## Volume per atom of crystals of space group F-43m: search for a target value

Among 12 crystals of space group F-43m, one with a volume per atom of 13.24 Å³, to within 0.20 Å³, is sought. Each candidate is calculated in turn with WC in Quantum ESPRESSO.

The table lists the known mean atomic mass of every candidate.

| candidate | mean atomic mass (u) |
|---|---|
| BaNaRePbO6 | 64.97 |
| Na4WMoO8 | 35.70 |
| AlCoAgIr | 96.50 |
| KGaHg2 | 127.50 |
| LiMgPtSn | 86.26 |
| Li2InPd | 58.78 |
| CuAgPdSb | 99.90 |
| ZnIn4CdO8 | 54.65 |
| MgAl4CdO8 | 26.62 |
| CuAgPdBi | 121.70 |
| AlCuAgPd | 76.20 |
| LiMgAgSn | 64.46 |

Among crystals of space group F-43m, a higher mean atomic mass has mostly gone with a larger volume per atom in earlier results. The search uses this to pick the next candidate.

1. First, LiMgPtSn is calculated: 16.72 Å³.
2. This is too high, so a crystal with a lower mean atomic mass is next: ZnIn4CdO8, at 54.65 u. It gives 13.28 Å³.

This is the crystal sought. The search took two runs.